# Search over biaxial strain in the (001) plane for a target minimum direct gap in Ge2CO2 (I-4m2)

For Ge2CO2 (I-4m2), the biaxial strain in the (001) plane was sought at which the minimum direct gap equalled 2.05 eV to within 0.01 eV. All runs used r2SCAN in GPAW. All calculations used structures previously relaxed at the PBE+D3(BJ) level. The calculations could be set up at -2.4, -1.6, -0.8 and 0 % and at no other settings.

Run one was done at 0 % and gave 1.90 eV. The initial setting was at one end of the range, and the result was too low. All remaining candidates lay on one side of it. The next run used -0.8 % and gave 1.95 eV. A straight line through the last two runs reached the target at about -2.40 %. The nearest available setting was -2.4 %, which gave 2.05 eV. This satisfied the target value, 2.05 eV, within the tolerance. The search was stopped after three runs.